## Nb4AsP3 (Cm): adjusting share of Nb replaced by Ta to reach a prescribed density

This search seeks the share of Nb replaced by Ta for which Nb4AsP3 (Cm) has a density of 9.07 g/cm³, with a tolerance of 0.20 g/cm³. Each run is a PBE calculation performed in CP2K. Calculations are available only at the following settings: 0, 25, 50, 75 and 100 %.

The first run, at 75 %, gives 10.22 g/cm³. This is above the target, and a single run does not show in which direction to move. A second run is therefore made at 50 %, giving 9.08 g/cm³. This value satisfies the tolerance, and the search therefore ends.